The search ran over 14 crystals of four elements, looking for a minimum direct gap of 2.107 eV within 0.080 eV. Candidates were calculated one after another with PBEsol in GPAW 26.7.0. The structures we used had already been relaxed with PBE, a different method from the one used here. For every candidate the mean atomic mass was on hand from the start, listed in the table below.

```
candidate	structure	mean atomic mass (u)
Ru2Sb2TeS	P2_1	101
Ba2NaLiBi2	P-62m	120
Y3Al2InN6	P3m1	43
CaTi2PbO6	P4mm	44
MgGa4CdO8	F-43m	39
ScAl5WO12	P1	29
ScZn2CuSe4	I-42m	69
Ba3ZrSn2O9	P4/mmm	59
Al6Sb2AsP3	C2	48
KYTi2O6	Amm2	32
Y2TaNbO8	C222	48
TiSiN2O	Cc	24
ScTaAl2O7	Cmmm	36
Ba2SrSn3O9	P-3m1	57
```

For crystals of four elements, earlier results suggested that when the mean atomic mass was higher, the minimum direct gap was mostly smaller. That steered the choice.

The first candidate was ScAl5WO12, and its minimum direct gap came out as 3.017 eV. It was too high, so we went for a crystal with a higher mean atomic mass. That was Ba3ZrSn2O9, at 59 u, and it came out at 1.502 eV. That was too low, so the next crystal had a lower mean atomic mass. It was MgGa4CdO8, with 39 u, and it gave 2.074 eV. This was the crystal we wanted, so we stopped there.